At which strain along a shortest lattice vector under uniaxial stress does the electron affinity of Mo2SeS3 (single layer) reach 3.547 eV, within 0.008 eV? Calculations with HSE06@PBE in GPAW answer this. Relaxation of the crystal structures had been done with PBEsol before the present calculations. Calculations can be done at -1.6, -0.8, 0, +0.8 and +1.6 % and at no other setting.

The first run, at 0 %, gives 3.587 eV. With the value too high and the direction unknown after one run, the next run is at -0.8 %. It yields 3.550 eV. This agrees with 3.547 eV to within the tolerance, and the search is complete.